Which of 14 crystals of three elements has an effective electron mass of 0.37 mₑ, within 0.03 mₑ? To answer this, we run PBE calculations in VASP 6.6.1, one candidate at a time. Earlier calculations give the band gap of each candidate, as listed below.

| candidate | band gap (eV) |
|---|---|
| YGaN2 (Pmc2_1) | 1.19 |
| Ga3As2P (Imm2) | 0.58 |
| La2Ti2O7 (Cmc2_1) | 2.95 |
| SnPb2O4 (P4_2/mbc) | 2.07 |
| KAgBr2 (P4/mmm) | 0.77 |
| AlInO3 (I4/mcm) | 0.76 |
| B3PN2 (Imm2) | 0.72 |
| ZrSiO4 (P2) | 4.91 |
| Ca2PbO4 (Pbam) | 1.47 |
| PClF4 (P4/nmm) | 2.44 |
| TaNO (P2_1/c) | 1.92 |
| Zn4Te3Se (R3m) | 0.60 |
| Zr2SO3 (Pmm2) | 1.84 |
| Zn3CdS4 (R3m) | 1.46 |

The choice follows a trend from earlier results. In crystals of three elements, the effective electron mass is mostly larger when the band gap is larger. The first candidate is Zn4Te3Se, and its effective electron mass is 0.08 mₑ. Since the last value is too low, the next candidate is YGaN2, with a larger band gap of 1.19 eV. We obtain 0.24 mₑ. The last two results suggest, by a straight line, a band gap of about 1.67 eV for the target. Among the candidates left, Zr2SO3 (1.84 eV) is nearest, and its result is 0.67 mₑ. A straight line through the last two results places the target at a band gap of about 1.39 eV. Of the remaining candidates, Zn3CdS4 comes closest (1.46 eV), and it gives 0.15 mₑ. Drawing a straight line through the last two points, we find the target at a band gap of roughly 1.62 eV. We choose Ca2PbO4, whose band gap of 1.47 eV lies closest, and obtain 0.38 mₑ. The search stops here, after five runs, because this crystal meets the target closely enough.